The target is a density of 7.311 g/cm³ for WMo3Te4Se4 (Imm2), within 0.010 g/cm³. I varied the biaxial strain in the (010) plane and calculated each setting with rVV10 in the unnamed code. At the moment the only settings I can compute are 0, +0.75, +1.5 and +2.25 %.

Starting at +2.25 %, I got 7.239 g/cm³.

Right now the value is too low. Since stretching a crystal usually lowers its density, I moved to +1.5 %. The value there is 7.316 g/cm³. That is within the tolerance, so the search stops here.